I need the biaxial strain in the (10-10) plane at which ZnO (wurtzite) has a volume per atom of 11.95 Å³, with a tolerance of 0.01 Å³. To find it I ran PBEsol calculations in Quantum ESPRESSO 7.5 at several settings. Only the following settings can be run: -0.8, 0, +0.8 and +1.6 %.

Starting point: 0 %, with a result of 11.79 Å³. The value so far is too low. Since stretching a crystal usually gives it more volume, I moved to +1.6 %, which gave 11.95 Å³. That meets the target within tolerance. I ended the search after two runs.